Among 11 crystals that contain oxygen, we seek one whose band gap equals 6.654 eV within 0.300 eV. The band gap is computed with PBEsol in CP2K, for a single candidate per run. Structural relaxation was done beforehand, with r2SCAN+D3(BJ). The following table gives the known mean atomic mass of the candidates.

| candidate | structure | mean atomic mass (u) |
|---|---|---|
| Te2H3C4NO | P-1 | 30.6 |
| CO2 | Pbcn | 14.7 |
| TeCO | R3m | 51.9 |
| MgTiO3 | P4mm | 24.0 |
| ZnSiO3 | R3m | 28.3 |
| Hg2TeO4 | P2/c | 84.7 |
| H3C4O | P2_1/c | 8.4 |
| ZnGa2SiO6 | P-6m2 | 32.9 |
| ZnSnO3 | R3m | 46.4 |
| CO2 | R-3c | 14.7 |
| MgGa2SiO6 | P-6m2 | 28.8 |

To guide the choice, we rely on a trend seen in earlier results for crystals that contain oxygen: where the mean atomic mass is higher, the band gap is mostly smaller.

The first candidate is TeCO. Its band gap comes out as 2.739 eV. Too low. The next candidate should have a lower mean atomic mass, so we take CO2 (Pbcn), whose mean atomic mass is 14.7 u. Result: 6.811 eV. The search is complete: this is the crystal we were after, found after two runs.